Here is our question. Which of 11 crystals of space group R-3m has a minimum direct gap of 0.331 eV, within 0.080 eV? We calculate the minimum direct gap for one candidate at a time, using r2SCAN+rVV10 in VASP. Before these calculations, the structures were relaxed. The method used for that step was r2SCAN. Each candidate has a known mean atomic mass. The following table lists them.

```
candidate  mean atomic mass (u)
ZrGeO4                       38
Sc5Al3N8                     26
SnPb4S5                     111
Ge5SnN8                      42
GaSb                         96
Sn2SeO3                      61
CaZrN2                       40
Sn2SeS3                      69
Pb4TeS3                     132
KInS2                        55
Sc4GaN5                      32
```

Here is a useful pattern from earlier results. Among crystals of space group R-3m, the minimum direct gap is mostly smaller when the mean atomic mass is higher. This guides the search.

1. The first candidate is ZrGeO4. Its minimum direct gap comes out as 2.315 eV.
2. The value lies above the target. The next candidate should have a higher mean atomic mass. SnPb4S5 has 111 u, and it gives 0.388 eV.

This is the crystal we were looking for. The search stops here.